The question here is which of 12 crystals that contain gallium has a density of 4.274 g/cm³, within 0.100 g/cm³. We calculate the density for one candidate at a time with PBE+D3(BJ) in VASP. We already have the mean atomic mass for each candidate, so we list it here:

```
candidate           mean atomic mass (u)
Ga2In2TeSe3 (P3m1)                 91.70
GaInS2 (P-6m2)                     62.17
LiGaSe2 (P-6m2)                    58.65
Ga2TeSe (P3m1)                     86.50
Ga3InTeSe3 (P3m1)                  86.06
GaInTe2 (P-6m2)                   109.94
Ga3InSb4 (R3m)                    101.38
VGaTe4 (P2/m)                     105.18
Ga2Bi2Te3 (R-3m)                  134.32
GaSbTe3 (R3m)                     114.86
NaGaTeSe (P3m1)                    74.82
GaCuO2 (P6_3/mmc)                  41.32
```

Among crystals that contain gallium, a higher mean atomic mass has mostly gone together with a higher density in earlier results, which helps guide the choice here. Our first calculation is for GaInTe2. The result is 5.647 g/cm³. The result is above the target, so we move to a lower mean atomic mass and try NaGaTeSe, at 74.82 u. It gives 4.274 g/cm³. This is close enough to the target of 4.274 g/cm³, so the search ends with this crystal after two runs.